Among 10 crystals that contain chlorine, a crystal is sought with a longitudinal speed of sound of 4.34 km/s, within a tolerance of 0.10 km/s. The longitudinal speed of sound of each candidate is calculated in turn with LDA, using SIESTA 5.4.2. For each candidate, the mean atomic mass is already available and is listed below.

| candidate | structure | mean atomic mass (u) |
|---|---|---|
| Sn2SbCl | P-6m2 | 98.7 |
| BaCl2 | fluorite | 69.4 |
| CuCl | zinc blende | 49.5 |
| BaSr3Cl8 | Pm-3m | 57.0 |
| LiCuBrCl | Pm | 46.5 |
| Cu4Br3Cl | P-43m | 66.2 |
| Li6BrClO2 | P4/mmm | 18.9 |
| Cs2InAgCl6 | Fm-3m | 70.1 |
| Cu4ICl3 | P-43m | 60.9 |
| LiCl | rock salt | 21.2 |

In earlier results for crystals that contain chlorine, the mean atomic mass and the longitudinal speed of sound mostly move in opposite directions, those with a higher mean atomic mass having a lower longitudinal speed of sound. This serves as a guide to the choice.

The first candidate is LiCl, for which the longitudinal speed of sound comes out as 6.01 km/s.

The result lies above the target. A candidate with a higher mean atomic mass is therefore selected, namely BaSr3Cl8, at 57.0 u, and its calculation yields 4.31 km/s.

This identifies the crystal sought, and the search concludes after two runs.